### A crystal with the wanted band gap among crystals that contain indium

The question is which of 8 crystals that contain indium has a band gap of 2.28 eV, within 0.04 eV. I calculate the band gap with LDA in Quantum ESPRESSO 7.5, one candidate at a time. We already have the formation energy for every candidate from earlier calculations. They are:

| candidate | formation energy (eV/atom) |
|---|---|
| InBN2 (P3m1) | -0.1631 |
| La2Sc2InN5 (C2/m) | -1.4439 |
| CsRbIn2Br3F3 (R3m) | -2.0339 |
| In4Se3S (P3m1) | -0.5025 |
| Ga5In3As8 (Amm2) | -0.2545 |
| In4Sb2AsN (R3m) | 0.1099 |
| YInAg4 (F-43m) | -0.2908 |
| In2Cd3GeO8 (Cm) | -1.6024 |

Earlier results for crystals that contain indium show that those with a higher formation energy mostly have a smaller band gap, and I use that to guide the choice.

The first candidate is YInAg4, with a band gap of 0.00 eV. Since the result lies below the target, I pick CsRbIn2Br3F3, whose formation energy is lower at -2.0339 eV/atom. It gives 2.30 eV. This meets the target 2.28 eV within the tolerance, and the search ends with this crystal.